## Picking out one of the crystals of space group P4/mmm that contain ruthenium by its elastic constant C12

This search asks which of 9 crystals of space group P4/mmm that contain ruthenium reaches an elastic constant C12 of 301.9 GPa, within 3.0 GPa. We use MACE-MPA-0 in MACE and calculate one candidate at a time.

Before starting, it helps to look at the formation energy of the candidates, which earlier calculations have already provided.

| candidate | formation energy (eV/atom) |
|---|---|
| CoRuMo2 | 0.07 |
| Co3NiRu4 | 0.32 |
| Co2NiRuSi8 | -0.42 |
| Ru2Pb2O5 | -0.91 |
| Ta2Al5Ru | -0.24 |
| Ni3RuSi8 | -0.37 |
| TiTa3Ru2 | -0.29 |
| CoRuSi2 | -0.51 |
| Ta2RuW | -0.29 |

Our choice was guided by earlier results for crystals of space group P4/mmm that contain ruthenium, which show that those with a higher formation energy mostly also have a higher elastic constant C12.

1. Our first choice is Ta2RuW, with a calculated elastic constant C12 of 199.7 GPa.
2. We need to bring the value up, so the next crystal should have a higher formation energy. We pick Co3NiRu4 (0.32 eV/atom) and get 300.3 GPa.

This crystal fulfils the target of 301.9 GPa. It is the one we were looking for, found after two runs.